### Pressure as a handle on the minimum direct gap of GaInO3 (P6_3/mmc)

We look for the pressure that gives GaInO3 (P6_3/mmc) a minimum direct gap of 2.052 eV, within 0.020 eV, using LDA calculations in GPAW 26.7.0. The settings that can be run are 0, 3, 6 and 9 GPa, and nothing in between.

The first run, at 0 GPa, gives 1.824 eV. Since the starting setting was an extreme one and its result came out too low, the search can only move in one direction. Trying 3 GPa gives 1.942 eV.

From a linear estimate based on the last two runs, the target lies near 5.8 GPa. The closest setting we can use is 6 GPa, giving 2.052 eV. This result lies within the tolerance, and the search ends here.

All the runs from this section are collected in the following table, in the order they were carried out.

```
pressure (GPa)  minimum direct gap (eV)
0                                 1.824
3                                 1.942
6                                 2.052
```